To find the biaxial strain in the (001) plane that gives LuH2 (fluorite) a mean nearest-neighbour distance of 2.1820 Å (within 0.0010 Å), I ran UPET with PET-MAD-S 1.6 at several settings. We can only run it at 0, +0.75, +1.5 and +2.25 %.

The first run, at 0 %, gave 2.1558 Å. We are too low at this point. It is known that stretching a crystal usually moves its atoms apart. That points to +0.75 %, which gives 2.1646 Å. A linear estimate from the last two runs puts the target near +2.23 %. I used +2.25 %, the closest setting available. The result was 2.1826 Å. This lies within the tolerance of the target. The search took three runs.